Runs with GLLB-SC in GPAW are used to pin down the strain along [0001] under uniaxial stress at which the minimum direct gap of BN (P6_3/mmc) equals 6.532 eV, to within 0.010 eV. These runs used structures relaxed previously with r2SCAN+rVV10. The set-up allows 0, +1, +2 and +3 % only, so any answer has to come from one of these.

We begin at 0 %, which gives 6.395 eV. Value too low on the first run, at the limit of the range. With only one side left to try, +1 % is the obvious next step. It returns 6.465 eV. Drawing a straight line through the last two points puts the target near +2.0 %. We run the nearest available setting, +2 %, and get 6.527 eV. That is near enough to 6.532 eV. Search finished after three runs.